Here the goal is a band gap of 2.075 eV for GaAlN2 (R-3m), to within 0.020 eV, by adjusting the strain along [0001] under uniaxial stress. I did the calculations with PBEsol in SIESTA. Runs are only possible at -0.8, 0, +0.8 and +1.6 %, so I'll stick to those.

I started at +1.6 % and got 2.037 eV.

A run at one limit of the range gave a value that is too low. The search can only move inward from there. Next comes 0 %, with a result of 2.234 eV.

Since 0 % and +1.6 % bracket the target, the next run was at +0.8 %, between the two. That gives 2.137 eV.

So the search ends without a match. The neighbours +0.8 % and +1.6 % straddle 2.075 eV, and neither is close enough. I would report +1.6 %, which gave 2.037 eV, and note that a linear estimate places the target near +1.30 %.